Adjustment of pressure to set the mean nearest-neighbour distance of CeNiSn (P6_3/mmc)

This section finds, by r2SCAN calculations in VASP 6.6.1, the pressure at which the mean nearest-neighbour distance of CeNiSn (P6_3/mmc) comes within 0.0008 Å of 2.7803 Å. Calculations are available only at 0, 0.5, 1 and 1.5 GPa.

An initial calculation at 0 GPa gives 2.7825 Å. It is known that pressure usually brings the atoms closer together. As the value so far is too high, the search continued with 1 GPa. The result was 2.7749 Å. A straight line through the last two results puts the target near 0.29 GPa. At 0.5 GPa, the nearest setting available, the value is 2.7787 Å. Between the adjacent settings 0 GPa and 0.5 GPa the result passes the target 2.7803 Å, but neither value is within the tolerance. The nearest result belongs to 0.5 GPa and is 2.7787 Å. Interpolating linearly, the target would be reached at about 0.29 GPa.

The table below gives every run in chronological order.

```
pressure (GPa)  mean nearest-neighbour distance (Å)
0                                            2.7825
1                                            2.7749
0.5                                          2.7787
```